The question is at which pressure the lattice parameter a of Si8SnC (R3m) reaches 3.6587 Å, within 0.0090 Å. Calculations with PBEsol in VASP answer it. Only the settings 0, 3, 6 and 9 GPa are available for runs.

The first run, at 0 GPa, gives 3.7691 Å.

It is known that pressure usually shortens the lattice parameters. The value reached so far is too high. The next run therefore uses 3 GPa. Its result is 3.7220 Å.

A straight line through the last two runs reaches the target at about 7.0 GPa. The nearest available setting is 6 GPa. It gives 3.6769 Å.

More of the same change is needed. At 9 GPa the value is 3.6340 Å.

The results for 6 GPa and 9 GPa straddle 3.6587 Å. The two settings are neighbours, so no setting lies between them. Neither result is close enough. The closest setting is 6 GPa, with a value of 3.6769 Å. The target would be reached at about 7.3 GPa on a straight line.